## Picking out one of the films that contain yttrium by its electron affinity

We're looking among 10 films that contain yttrium for one with an electron affinity of 4.0 eV, to within 0.1 eV. We work through them one by one, using r2SCAN in the unnamed code. The table below collects the band gap of the candidates, as found in earlier calculations.

```
candidate          crystal structure                    film  band gap (eV)
LaYO3(11-20)                   P-3m1                   7.5 Å            3.3
YScInN3(11-20)                  P3m1                   8.4 Å            1.0
YGaIn2N4(010)                     Cm                   8.9 Å            0.9
YCN(010)                        C2/m                   3.7 Å            0.2
KYS2(11-20)                     R-3m                  10.1 Å            2.4
Y2ScGaN4(010)                     Cm                   6.5 Å            1.5
YSc3Ga2In3N9(010)                  –  7 Å, Ga at the surface            0.8
Y2Si2O7(110)                    C2/m                  10.8 Å            4.9
Y2ScAlO6(11-20)                P-6m2                   7.1 Å            3.7
BaY2NiO5(100)                   Immm                   3.7 Å            2.2
```

In films that contain yttrium, the trend from earlier results is that the electron affinity is mostly smaller where the band gap is larger. We'll let that guide the choice.

Starting with BaY2NiO5(100), the result is 1.8 eV.

Since the result is below the target, we pick YCN(010) with its smaller band gap of 0.2 eV. That gives 4.1 eV.

That matches the target of 4.0 eV within the tolerance, so this crystal is the one we wanted.